To establish the strain along [100] under uniaxial stress that gives Si2GeC5 (Cm) a volume per atom of 9.59 Å³ (tolerance 0.02 Å³), a series of r2SCAN calculations was performed with GPAW. Runs are available at -2, -1, 0, +1 and +2 % and at no other settings.

An initial calculation at 0 % returned 9.52 Å³.

The current result was too low, and given that stretching a crystal usually gives it more volume, the appropriate next setting was +2 %. This run returned 9.67 Å³.

A linear estimate based on the last two runs places the target near +0.9 %. We therefore calculated at +1 %, the closest available setting, and obtained 9.59 Å³.

With this value inside the tolerance, the search was concluded.